Which of 8 mercury-doped crystals that contain arsenic has a substitution energy of 0.7 eV, within 0.1 eV? We calculate the substitution energy for one candidate at a time, with PBE in the unnamed code.

For each candidate, earlier calculations provide the change in volume per atom. We list these values below.

```
candidate     crystal structure                      defect  change in volume (%)
Ga3InAs4                   Amm2  Hg-doped, cell of 32 atoms                 −0.16
GaIn2SbAs2                 P3m1  Hg-doped, cell of 36 atoms                  0.63
In4Sb3As                  P-43m  Hg-doped, cell of 32 atoms                 −0.37
GaInAs2                    Amm2  Hg-doped, cell of 32 atoms                  1.26
Al4Ga4Sb5As3                 Cm  Hg-doped, cell of 32 atoms                  0.79
AlGa3In2As6                P3m1  Hg-doped, cell of 48 atoms                  0.84
Al2In5AsP6                 Imm2  Hg-doped, cell of 28 atoms                  1.47
In5As3P2                   Imm2  Hg-doped, cell of 30 atoms                 −0.16
```

We draw on earlier results for mercury-doped crystals that contain arsenic. In these, a larger change in volume per atom mostly means a higher substitution energy. That steers the choice.

First we calculate Hg-doped In5As3P2. We get 1.2 eV. Too high. Hg-doped In4Sb3As has a smaller change in volume per atom, −0.37 %. Its result is 0.7 eV. This is the crystal we are looking for, so the search ends.